**A search over share of Sb replaced by As for a chosen longitudinal speed of sound of ScSb (rock salt)**

Calculations with PET-OMAD-S in UPET were used to determine at which share of Sb replaced by As the longitudinal speed of sound of ScSb (rock salt) came to 5.56 km/s, within 0.05 km/s. Runs were possible at 0, 25, 50, 75 and 100 % and at no intermediate or further settings.

At 50 %, the first run gave 4.96 km/s. The value lay below the target, but one run did not indicate the direction of change. A second run at 75 % gave 5.17 km/s.

The change had been in the right direction but too small, so 100 % was tried next and gave 5.58 km/s. The result lay within the tolerance of the target, so the search for 5.56 km/s was complete after three runs. By interpolation between the runs, the value of exactly 5.56 km/s would have been obtained at about 98.8 %.